We run VASP 6.6.1 with r2SCAN at several values of the thickness of a film with (11-20) faces until the minimum direct gap of Sr2H3I (P-3m1) lies within 0.04 eV of 3.08 eV. We first relax all structures with PBE and then run the calculations on them. We restrict the calculations to the settings 4.2, 6.4, 8.5 and 10.6 Å, since the setup admits no others.

We start at 6.4 Å and obtain 3.18 eV.

We are above the target and do not yet know the direction, so we probe 4.2 Å. The result is 3.55 eV.

The value moves away from the target, so we reverse direction and run at 10.6 Å. We obtain 2.84 eV.

The runs at 6.4 Å and 10.6 Å enclose the target. We place the next run at 8.5 Å and get 3.07 eV.

The value falls within the tolerance. We stop the search.